## Adjustment of biaxial strain in the (001) plane toward a set mean nearest-neighbour distance for Sr2HfTiO6 (P4mm)

The aim was to find the biaxial strain in the (001) plane at which the mean nearest-neighbour distance of Sr2HfTiO6 (P4mm) reached 2.0952 Å, within 0.0020 Å. Calculations with PBEsol in Quantum ESPRESSO were used. Runs were possible only at 0, +1.5, +3 and +4.5 %.

At 0 %, the first run gave 2.0789 Å. It is known that stretching a crystal usually moves its atoms apart. Because the current value was too low, +3 % was chosen next. It gave 2.1087 Å. The last two results, joined by a straight line, pointed to about +1.6 %. The nearest setting was +1.5 %, which gave 2.0950 Å. This was close enough to 2.0952 Å to end the search. In total it took three runs.